The question here is which of 8 elemental crystals has a minimum optical phonon frequency of 471.91 cm⁻¹, within 6.00 cm⁻¹. We calculate the minimum optical phonon frequency for one candidate at a time, using r2SCAN+rVV10 in VASP.

From earlier calculations, the volume per atom of each candidate is already known. The values are listed below.

```json
[
  {"candidate": "Fe", "structure": "hcp", "volume per atom (Å³)": 9.8},
  {"candidate": "Te", "structure": "P3_221", "volume per atom (Å³)": 34.4},
  {"candidate": "S", "structure": "P3_221", "volume per atom (Å³)": 24.7},
  {"candidate": "Zr", "structure": "hcp", "volume per atom (Å³)": 23.3},
  {"candidate": "Yb", "structure": "hcp", "volume per atom (Å³)": 39.2},
  {"candidate": "Te", "structure": "P3_121", "volume per atom (Å³)": 34.4},
  {"candidate": "As", "structure": "R-3m", "volume per atom (Å³)": 21.9},
  {"candidate": "Be", "structure": "hcp", "volume per atom (Å³)": 7.9}
]
```

In elemental crystals, as earlier results show, the minimum optical phonon frequency mostly decreases as the volume per atom becomes larger. This served as our guide in the search. The search begins with Te (P3_221). Its minimum optical phonon frequency is 87.73 cm⁻¹. To bring the value up, we take Be, which has a smaller volume per atom (7.9 Å³). This gives 475.39 cm⁻¹. This crystal therefore meets the requirement, which completes the search after two runs.